## Solution sheet: strain along [111] under uniaxial stress and the mean nearest-neighbour distance of MgO (rock salt)

The target is a mean nearest-neighbour distance of 2.141 Å for MgO (rock salt), within 0.002 Å. The setting to vary is the strain along [111] under uniaxial stress. Each run uses PBE in VASP. We can run the calculation at -3, -1.5, 0, +1.5 and +3 % only.

The calculation at 0 % comes first. It gives 2.123 Å. At this point the value is too low. The next setting follows from a known fact: stretching a crystal usually moves its atoms apart. So we take +3 %. This gives 2.140 Å. This meets the target 2.141 Å. No further runs are needed.